## Screening of crystals that contain selenium for a specified effective hole mass

The aim was to find, among 11 crystals that contain selenium, a crystal whose effective hole mass equals 0.286 mₑ to within 0.030 mₑ. Each candidate was calculated in turn using GLLB-SC in GPAW. The structures were not relaxed in this step but had already been optimised with rev-vdW-DF2.

Earlier calculations provide the minimum direct gap of each candidate. These are collected in the following table.

```
candidate    structure  minimum direct gap (eV)
WMoTe2Se2        P-6m2                      1.0
Ge2SbAsSe5        P3m1                      0.4
CdPbSe2            R3m                      2.3
ZrPtSe2S2           Pm                      1.0
AlInTeSe          P3m1                      1.1
WMoSe4           P-6m2                      1.6
Ge8Te4Se3S          Pm                      0.7
Mo2SeS3             Cm                      1.9
ZnSnSe2            R3m                      1.3
PtSn2SeS5         P3m1                      1.9
Ge2Sb4Te7Se         Cm                      0.4
```

Among crystals that contain selenium, earlier results show that a larger minimum direct gap generally goes with a larger effective hole mass. This trend guided the choice of candidates. We began with WMoSe4, for which the effective hole mass was calculated to be 0.985 mₑ. The result lies above the target. The next candidate, Ge2SbAsSe5, has a smaller minimum direct gap (0.4 eV) and gave 0.184 mₑ. Fitting a straight line to the last two results suggests a minimum direct gap of roughly 0.6 eV. Ge8Te4Se3S, at 0.7 eV, is the closest of the candidates left and gave 0.266 mₑ. As the value lies within the tolerance, this is the crystal sought, found after three runs.